**Screening crystals that contain nitrogen by volume per atom**

The target is a volume per atom of 25.1 Å³, with a tolerance of 0.6 Å³. We compute candidates from 15 crystals that contain nitrogen one after the other, using PBE in the unnamed plane-wave code. We start from the mean atomic mass, which is known for all candidates:

| candidate | structure | mean atomic mass (u) |
|---|---|---|
| GaIn2N | R-3m | 78.34 |
| Al3N | P3m1 | 23.74 |
| AlN | zinc blende | 20.49 |
| In2BiN2 | I4/mmm | 93.33 |
| Mg3Sn2N2 | P-6m2 | 48.34 |
| LaN | rock salt | 76.46 |
| TiN | rock salt | 30.94 |
| YPtC2N2 | P-1 | 56.00 |
| LaYN2 | P6mm | 63.96 |
| Ba2CaVC6N6 | Fm-3m | 32.61 |
| Hf2NbN2 | P-6m2 | 95.58 |
| YIn3N4 | P3m1 | 61.17 |
| TiSb2N3 | R-3m | 55.57 |
| Mg2GeN3 | P-3m1 | 27.21 |
| BN | I-4m2 | 12.41 |

Earlier results indicate that, among crystals that contain nitrogen, the volume per atom is mostly larger when the mean atomic mass is higher. We let this guide the search. For Ba2CaVC6N6, the first candidate, we obtain a volume per atom of 21.8 Å³. Since the result is too low, we go to a higher mean atomic mass: Mg3Sn2N2, at 48.34 u, gives 25.3 Å³. The result lies within the tolerance. We take this crystal as the answer and end the search.